Using PBE in VASP, we looked for the strain along [0001] under uniaxial stress at which the mean nearest-neighbour distance of Ti7CN6 (R-3m) equals 2.118 Å to within 0.001 Å. Because runs can only be done at -2.4, -1.2, 0, +1.2 and +2.4 %, the question has to be settled at one of these settings.

Starting from 0 %, the result is 2.125 Å. Our current value is too high. Physics points the way here: stretching a crystal usually moves its atoms apart. Following that, we moved to −1.2 % and obtained 2.121 Å.

Fitting a straight line through the two most recent results gives about −2.1 %, and the nearest setting, −2.4 %, yields 2.118 Å. This lies within the tolerance of the target, so the search ends here, after three runs.